The task for SiGe3Sn2 (P3m1) is to find the biaxial strain in the (0001) plane that brings its strain normal to the plane to 0.26 %, within 0.05 %, using r2SCAN calculations in VASP. Runs can be done at -1.5, -0.75, +0.75 and +1.5 % only.

A first run is made at +0.75 % and gives -0.22 %. Current result is too low, and a crystal that is stretched in a plane usually gets thinner across it. That points to -0.75 %, which comes out at 0.24 %. That is within tolerance, so the search stops here.